Using PBEsol in the unnamed plane-wave code, I searched for the share of S replaced by Te at which Mg2ZnHgS4 (I-42m) has a transverse speed of sound of 2.22 km/s, within 0.03 km/s. Keep in mind that calculations could only be done for 0, 25, 50, 75 and 100 %.

First try: 75 %, which gives 1.74 km/s. That is too low, and one run doesn't show which way to go, so the second run is at 25 %. It gives 2.01 km/s. Continuing in the same direction to 0 % gives 2.23 km/s. That matches 2.22 km/s within tolerance, so the search is done. To hit 2.22 km/s exactly, interpolation between runs suggests about 1.1 %.